HfTi7Si8 (Pm): the share of Si replaced by Al needed for a wanted lattice parameter c

At which share of Si replaced by Al does the lattice parameter c of HfTi7Si8 (Pm) reach 8.382 Å, within 0.001 Å? I answer this with PET-MAD-S 1.6 calculations in UPET 0.3.1. The settings I can compute are limited to 0, 3.12, 6.25 and 12.5 %.

At 0 %, the result is 8.361 Å.

My first run used the setting at one end of the range, and its result came out too low. That leaves only settings on one side, so I ran 6.25 % next, which gives 8.368 Å.

That moved toward the target without reaching it. The next run is further on, at 12.5 %, and gives 8.382 Å.

This meets the target within the tolerance, which ends the search after three runs.